Determination of the biaxial strain in the (010) plane at which Mg2ZnO3 (C2/m) attains a specified minimum direct gap

The question considered is which biaxial strain in the (010) plane brings the minimum direct gap of Mg2ZnO3 (C2/m) to 3.51 eV, with a tolerance of 0.01 eV. It is answered by PBE calculations in GPAW. Results exist for the settings -3, -2, -1 and 0 % only. Intermediate settings were not computed.

At 0 %, the initial calculation yields 3.22 eV. A value that is too low at the outermost setting leaves only one direction open. This was the outcome of the first run, and the search continued with -1 %, which gave 3.35 eV. From the last two points, a linear estimate puts the target at roughly -2.2 %. The nearest setting is -2 %, where the result is 3.43 eV. A linear estimate from the last two results places the target near -3.0 %. The closest setting, -3 %, gives 3.51 eV. The result is close enough to 3.51 eV, so no further runs are needed. The search took four runs.